### Which strain along [110] under uniaxial stress gives CsHgCl3 (cubic perovskite) the volume per atom we want

What strain along [110] under uniaxial stress puts the volume per atom of CsHgCl3 (cubic perovskite) at 31.53 Å³? Within 0.02 Å³ is good enough. We try settings one by one with MACE-MPA-0 in MACE. The choices are -1.5, -0.75, 0, +0.75 and +1.5 %. Those are the only settings we can run.

Let's begin at 0 %. We get 31.60 Å³. The last value was too high. We know stretching a crystal usually gives it more volume. That tells us the side to search. -0.75 % is next, and it gives 31.52 Å³. That is close enough to 31.53 Å³. The search is done after two runs. For exactly 31.53 Å³, interpolation between the runs gives about -0.656 %.